**Grüneisen parameter of PdO (P4_2/mmc) as a function of pressure**

This search determines the pressure that brings the Grüneisen parameter of PdO (P4_2/mmc) to 0.776 (tolerance 0.010). Each run is a PBEsol calculation in Quantum ESPRESSO 7.5. Runs are available only at 0, 5, 10 and 15 GPa.

The first run, at 0 GPa, gives 1.034. With the first run at an end of the range and its result too high, the remaining candidates lie on one side. 10 GPa is run next and gives 0.863. A straight line through the last two runs reaches the target at about 15.1 GPa. The nearest available setting, 15 GPa, gives 0.774. The search is complete after three runs, since this value is within the tolerance.